From a set of 9 crystals of space group I-43m, a crystal with a formation energy of -0.75 eV/atom, within 0.07 eV/atom, is to be found. For this, PBE+U calculations in VASP are carried out on one candidate after another. The following table lists the candidates with their previously known mean atomic mass.

| candidate | mean atomic mass (u) |
|---|---|
| Eu3Al4Ni4 | 72.6 |
| K10EuSn12 | 85.5 |
| Mn3As4O6F6 | 35.5 |
| Ni3Sb4O6F6 | 46.0 |
| Sr4V6O13 | 37.6 |
| Ga4Ni3O6F6 | 35.0 |
| Eu4LuMg24 | 47.1 |
| VAg3O3 | 60.4 |
| Ni3As4O6F6 | 36.1 |

Earlier results show a trend for crystals of space group I-43m: those with a higher mean atomic mass mostly have a higher formation energy. Candidates are chosen with this in mind.

The first crystal taken up is K10EuSn12, and its formation energy is found to be -0.35 eV/atom.

This is above the target, so a crystal with a lower mean atomic mass is taken next. The choice is Eu3Al4Ni4, whose mean atomic mass is 72.6 u, and it gives -0.37 eV/atom.

Because the result lies above the target, the choice falls on a crystal with a lower mean atomic mass, namely VAg3O3 (60.4 u). The calculated value is -0.92 eV/atom.

No remaining candidate has a mean atomic mass in the range indicated by the search, from 60.4 u to 72.6 u, and the search is therefore closed. That range follows from the results so far together with the rule applied throughout. Of the crystals computed, VAg3O3 came closest, with -0.92 eV/atom.